To find the strain along [001] under uniaxial stress at which Ga4SbAs3 (Cm) has a volume per atom of 25.629 Å³ (within 0.030 Å³), I ran a series of MACE-MPA-0 calculations with MACE 0.3.16. The calculations can only be done at -1.5, 0, +1.5 and +3 %, not at values in between.

The search begins at 0 %, which gives 25.247 Å³. Because stretching a crystal usually gives it more volume, a result that is too low points toward +1.5 %. Running that setting gives 25.431 Å³. Drawing a straight line through the two most recent points puts the target near +3.1 %, so the next run is at +3 %, the closest setting available, and it yields 25.617 Å³. That is within the tolerance of the target, so the search stops here.